The aim is the strain along [010] under uniaxial stress at which the Fermi velocity of TaCoIrRu (Pmmm) comes to 3.724 ×10⁵ m/s, within 0.007 ×10⁵ m/s. The runs use PBE in Quantum ESPRESSO. No setting other than 0, +1.2, +2.4 and +3.6 % can be run.

The search starts at 0 %, which gives 3.858 ×10⁵ m/s.

Starting from an end of the range gave a value that was too high. All remaining settings lie on one side, and +2.4 % is next. The result is 3.761 ×10⁵ m/s.

A straight line through the last two runs reaches the target at about +3.3 %. The nearest available setting, +3.6 %, gives 3.721 ×10⁵ m/s.

This matches the target within the tolerance. The search ends here, after three runs.